Among 11 crystals that contain arsenic, we seek one whose minimum direct gap is 1.062 eV, within 0.040 eV. Calculations with SCAN in VASP check the candidates one at a time. A separate method, r2SCAN, was used earlier to relax the crystal structures. The mean atomic mass of every candidate is already known. The table lists it.

```
candidate,structure,mean atomic mass (u)
Ga4As3P,Pmm2,66.8
LiGa3As2Se2,P-4m2,65.5
NaZn4As3,P4/mmm,63.7
AlIn2SbAs2,Imm2,88.0
IrAs3,Im-3,104.2
Na2SnAs2,Ibam,62.9
Zn2As2O7,C2/m,35.7
RbZn4As3,P4/mmm,71.5
Ga4CdAs4S,R3m,72.3
Sr3As4,Fdd2,80.4
GaAlAs2,R3m,61.6
```

Among crystals that contain arsenic, a higher mean atomic mass mostly goes with a smaller minimum direct gap, according to earlier results. The search uses this to pick the next candidate. For IrAs3, the first candidate, the minimum direct gap is 0.231 eV. The result is below the target. We turn to a crystal with a lower mean atomic mass: AlIn2SbAs2, at 88.0 u. Its result is 0.175 eV. Against expectation, AlIn2SbAs2 moved the value away from the target. The mean atomic mass is only part of the story. We keep looking. To bring the value up, we need a lower mean atomic mass. Ga4As3P has 66.8 u and gives 0.997 eV. Draw a straight line through the last two points. It reaches the target at a mean atomic mass of roughly 65.1 u. LiGa3As2Se2, at 65.5 u, is the closest match left. It gives 1.046 eV. This crystal is the one that was sought, and the search stops.